For LaH2F (P6/mmm), the question was at which strain along [11-20] under uniaxial stress its volume per atom would equal 17.274 Å³, within 0.010 Å³. It was answered with PBEsol calculations run in VASP. The settings open to the runs were limited to -0.8, 0, +0.8 and +1.6 %.

The starting point was 0 %, where the value came out as 17.091 Å³. The last value was too low. The next setting, +1.6 %, was taken from the side indicated by the fact that stretching a crystal usually gives it more volume, and the run gave 17.280 Å³. That value was close enough to 17.274 Å³, and the search stopped there, having taken two runs.